At which pressure does the electronic permittivity of Al3InN4 (P3m1) come to 5.217, within 0.006? This was determined from PBE calculations in VASP. Prior to these calculations, the geometries were relaxed using another method, PBEsol. Apart from 0, 2, 4, 6 and 8 GPa, no settings are accessible to the runs.

At 0 GPa, a value of 5.305 is obtained.

The first run was made at an extreme of the available settings, and its result was too high. Only settings on one side therefore remain, so 4 GPa was tried next. This gave 5.241.

The linear estimate based on the last two points is about 5.5 GPa. Since 6 GPa is the nearest setting that can be used, it was run next and yields 5.213.

The target of 5.217 is thus met within tolerance, and the search stops here.